To find which of 15 crystals with the rock-salt structure came to a minimum direct gap of 1.981 eV, within 0.200 eV, candidates were calculated singly in FLEUR with LDA (VWN). The calculations used structures previously relaxed with PBEsol.

The mean atomic mass was already known for each candidate and is listed below.

| candidate | mean atomic mass (u) |
|---|---|
| BaS | 84.7 |
| NaCl | 29.2 |
| RbH | 43.2 |
| KH | 20.1 |
| MgO | 20.2 |
| SrS | 59.8 |
| SrTe | 107.6 |
| KF | 29.0 |
| GeTe | 100.1 |
| LiF | 13.0 |
| RbBr | 82.7 |
| PbS | 119.6 |
| LiBr | 43.4 |
| KBr | 59.5 |
| CsH | 67.0 |

For crystals with the rock-salt structure, earlier results indicated that the minimum direct gap was mostly smaller where the mean atomic mass was higher. This rule guided the search. The first candidate was KBr, whose minimum direct gap came out as 4.085 eV. Since the value exceeded the target, the next candidate was BaS, with a higher mean atomic mass of 84.7 u. Its result was 2.092 eV. This was the crystal sought, and the search ended after two runs.